Runs with G0W0@LDA in ABINIT 10.8.3 are used to find a crystal with a minimum direct gap of 2.3 eV, within 0.2 eV. There are 8 crystals that contain silicon to choose from, and they are calculated one at a time. A prior relaxation with r2SCAN provided the structures for these calculations. The mean atomic mass is known for all candidates. The table lists it.

| candidate | structure | mean atomic mass (u) |
|---|---|---|
| SiGe | zinc blende | 50.4 |
| SiO2 | I-42d | 20.0 |
| SiGe | P-6m2 | 50.4 |
| SiC | zinc blende | 20.0 |
| SiGe | wurtzite | 50.4 |
| SiC | wurtzite | 20.0 |
| Mg2Si | antifluorite | 25.6 |
| Si3Ge | P-4m2 | 39.2 |

The choice of candidates is guided by earlier results. For crystals that contain silicon, those with a higher mean atomic mass mostly have a smaller minimum direct gap.

SiC (zinc blende) is calculated first. It gives 5.7 eV. The value is above the target. The next candidate should have a higher mean atomic mass. Si3Ge has 39.2 u, and it gives 1.1 eV. This result is too low. A crystal with a lower mean atomic mass is therefore next. This is Mg2Si, with a mean atomic mass of 25.6 u. It gives 2.3 eV. The target of 2.3 eV is reached within the tolerance. This crystal is the answer, found after three runs.